Maximum gap near the Fermi level of Cu2O (Pn-3m) as a function of share of Cu replaced by Be

The question is: what share of Cu replaced by Be brings the maximum gap near the Fermi level of Cu2O (Pn-3m) to 0.78 eV, to within 0.02 eV? The calculations use r2SCAN in VASP. The available settings are 0, 3.12, 6.25 and 12.5 %. Values between them cannot be run.

Starting at 3.12 %, the calculation gives 0.66 eV.

The value is below the target. With only one run we cannot tell which way to move, so we try 0 %. The result is 0.79 eV. The result meets the target of 0.78 eV within the tolerance. The search stops here.